Which of 10 crystals of space group Pmn2_1 has a density of states near the Fermi level of 0.451 states/eV per atom, within 0.009 states/eV per atom, is settled here by calculating the candidates one after another with PBEsol in SIESTA. From earlier calculations, the volume per atom is available for every candidate. These values appear in the table that follows.

```
candidate  volume per atom (Å³)
HfTiN                     13.63
GaCuSe2                   22.17
Cu2AgSn                   15.58
NiPdSn2                   17.91
SnGeSiC                   17.13
ZrTiN                     13.96
CrCS                      10.82
TiPtSi2                   14.24
Pt2SiSn                   17.18
CoNiSi2                   11.68
```

Earlier results for crystals of space group Pmn2_1 show that those with a larger volume per atom mostly have a lower density of states near the Fermi level. This guides the choice among the candidates. First, Cu2AgSn is calculated, giving a density of states near the Fermi level of 0.284 states/eV per atom. To bring the value up, the next candidate is CrCS, whose volume per atom is smaller at 10.82 Å³. The result is 0.631 states/eV per atom. Linear estimation from the last two results gives a volume per atom of about 13.29 Å³. Of the remaining crystals, HfTiN, at 13.63 Å³, lies nearest, and it yields 0.451 states/eV per atom. Since the result is close enough to the target of 0.451 states/eV per atom, this is the crystal sought, found after three runs.